We look for the strain along [100] under uniaxial stress at which AlCuS2 (I-42d) has a volume per atom of 19.015 Å³, within 0.010 Å³, using MACE-MPA-0 in MACE. Keep in mind that runs can be done only at 0, +1.5, +3 and +4.5 %.

Our first run is at 0 %. It yields 18.824 Å³. The value so far is too low. Since stretching a crystal usually gives it more volume, the next run uses +3 %, which gives 18.954 Å³.

A straight line through the two latest results hits the target at about +4.4 %. The closest setting is +4.5 %, with a result of 19.019 Å³. This meets the target of 19.015 Å³ within the tolerance, so no further runs are needed. In total the search took three runs.